**Search for a target Fermi velocity among crystals of space group P3m1**

Which of 16 crystals of space group P3m1 has a Fermi velocity of 2.29 ×10⁵ m/s, within 0.30 ×10⁵ m/s? To answer this, the Fermi velocity is computed for each candidate in turn, with WC in SIESTA. Earlier calculations give the following values of volume per atom for the candidates.

| candidate | volume per atom (Å³) |
|---|---|
| LiAg | 16.869 |
| InCuAg2 | 17.206 |
| TiNbCN | 10.623 |
| TiWN | 12.038 |
| NbVC | 12.342 |
| GaAgO2 | 13.431 |
| AuPdSnSb | 21.820 |
| TaWN | 12.745 |
| TaNbC | 13.764 |
| VWN2 | 11.172 |
| AuPdSiSb | 19.584 |
| HfTiCN | 10.898 |
| InNiAuSn | 19.253 |
| HfMoCN | 10.836 |
| NiAuSnSb | 19.716 |
| MgGeSb2 | 32.375 |

In selecting candidates, use was made of the observation that crystals of space group P3m1 with a larger volume per atom mostly have a higher Fermi velocity, according to earlier results. The first candidate is HfMoCN, with a calculated Fermi velocity of 3.95 ×10⁵ m/s. To lower the result, a candidate with a smaller volume per atom is selected: TiNbCN (10.623 Å³), giving 2.47 ×10⁵ m/s. This crystal is therefore the one sought.